**Formation energy across crystals that contain gallium: looking for a match to the target**

Using LDA in CP2K, the formation energy was calculated for one candidate at a time, to find which of 12 crystals that contain gallium reaches 0.1268 eV/atom, within 0.0200 eV/atom. Below, each candidate is listed with its mean nearest-neighbour distance as found in earlier calculations.

```
candidate,mean nearest-neighbour distance (Å)
Ga3Te2Se (C2/m),2.4887
GaInSe2 (R3m),2.5385
Ga3InP4 (R3m),2.3566
Ga3Tl5 (C2/m),3.0958
GaIn3Bi2Sb2 (Cm),2.7421
MgGa5 (P-6m2),2.7698
Al2Ga3InP3N3 (P31m),2.0646
AlGaO3 (R32),1.8845
GaInP2 (P-4m2),2.4013
Ga8Sb3As4N (P3m1),2.3941
GaInN2 (Cm),1.9908
AlGaIn2AsN3 (Amm2),2.0486
```

The choice is guided by earlier results for crystals that contain gallium. In these, crystals with a larger mean nearest-neighbour distance mostly also have a higher formation energy. A first calculation for GaInSe2 yields a formation energy of −0.5054 eV/atom. The result lies below the target. We therefore moved to a larger mean nearest-neighbour distance and tried MgGa5 (2.7698 Å), which gives 0.0458 eV/atom. The value falls short, which points to a crystal with a larger mean nearest-neighbour distance. Next is Ga3Tl5 (3.0958 Å), giving 0.1337 eV/atom. That settles it. This crystal is the one looked for, after three runs in total.